The task is to find, among 12 crystals that contain vanadium, one with a maximum zone-centre phonon frequency without LO shift of 505.5 cm⁻¹, within 10.0 cm⁻¹. Candidates are calculated one by one with MACE-MPA-0 in MACE.

Earlier calculations give the bulk modulus of each candidate:

| candidate | structure | bulk modulus (GPa) |
|---|---|---|
| HfV4CN4 | R3m | 251.24 |
| Li2VSe2 | P-4m2 | 27.55 |
| CsV2P2 | I4/mmm | 46.03 |
| VSiGe | P4mm | 145.40 |
| Zr2V3W4Mo | Cmm2 | 246.44 |
| Hf2VN3 | P-3m1 | 264.18 |
| V3Co2NiSi3 | P3m1 | 139.71 |
| VWC2 | Pmm2 | 397.70 |
| VCrMo2N4 | P-6m2 | 381.43 |
| NbVGa6 | C2/m | 124.00 |
| HfVO4 | Pc | 191.43 |
| Nb2V4N3 | C2/m | 263.61 |

Earlier results for crystals that contain vanadium show a trend. Those with a higher bulk modulus mostly have a higher maximum zone-centre phonon frequency without LO shift. This guides the choice.

1. First candidate: VWC2, giving 606.1 cm⁻¹.
2. Too high. Next comes a crystal with a lower bulk modulus, Hf2VN3 (264.18 GPa). Result: 506.0 cm⁻¹.

This is the crystal that was sought.